## Which of the crystals of space group P-4m2 has the wanted elastic constant C13

We are looking for an elastic constant C13 of 58.4 GPa, within 3.0 GPa, among 11 crystals of space group P-4m2. The elastic constant C13 is calculated for one crystal at a time, with WC in SIESTA 5.4.2.

For each candidate, the formation energy is known from earlier calculations and is shown in the table.

```
candidate,formation energy (eV/atom)
Ga3CuP2Te2,-0.237
LiAgSnSb2,-0.101
TlCuS2,-0.245
In4Sb3P,-0.068
LiHgSnSb2,-0.104
MgZnCd2O4,-1.576
AlInSbP,-0.182
Ga3CuP2Se2,-0.394
ZnCdO2,-1.281
MgCdO2,-1.870
TlCuTe2,0.014
```

Earlier results for crystals of space group P-4m2 show that those with a higher formation energy mostly have a lower elastic constant C13. We use this to guide the choice.

1. As a first try we take LiAgSnSb2. The calculated elastic constant C13 is 39.6 GPa.
2. Being below the target, the result points to a lower formation energy. For Ga3CuP2Se2 (formation energy -0.394 eV/atom), the calculation gave 59.5 GPa.

The result is close enough, so the search can stop here with this crystal.